Calculations with PBEsol in the unnamed plane-wave code determine the effective hole mass of 13 crystals that contain aluminium, one at a time, until one comes to 0.75 mₑ, within 0.02 mₑ. The following values of minimum direct gap come from earlier calculations on the candidates.

| candidate | structure | minimum direct gap (eV) |
|---|---|---|
| Al5As4P | Cm | 1.804 |
| AlIn3P4 | P-43m | 1.194 |
| Al7As6P | R3 | 1.884 |
| LiAlCd2Se4 | I-42m | 1.628 |
| Al3CuP2Se2 | P-4m2 | 0.892 |
| Al2CdTe4 | P-42m | 1.536 |
| LiAl3As2Se2 | P-4m2 | 1.765 |
| AlGa2In3P6 | P3m1 | 0.627 |
| Ga3AlN4 | P3m1 | 2.283 |
| Al2In3As5 | Imm2 | 0.413 |
| AlGa5N6 | R3 | 2.233 |
| Sc2AlInO6 | R3 | 3.847 |
| AlGaInN3 | P6_3mc | 0.914 |

The choice among crystals that contain aluminium is guided by earlier results. Within crystals that contain aluminium, a larger minimum direct gap mostly comes with a larger effective hole mass.

The first candidate is Al7As6P, with an effective hole mass of 0.25 mₑ.

Since the value is below the target, Ga3AlN4 is chosen for its larger minimum direct gap of 2.283 eV. Its result is 0.53 mₑ.

The result falls short of the target. Sc2AlInO6, whose minimum direct gap is larger at 3.847 eV, follows and gives 1.63 mₑ.

Over three runs, no crystal with the wanted minimum direct gap was found. The rule guiding the search, together with the results, puts this value between 2.283 eV and 3.847 eV. None of the untried candidates lies in that interval. Ga3AlN4 came closest, at 0.53 mₑ.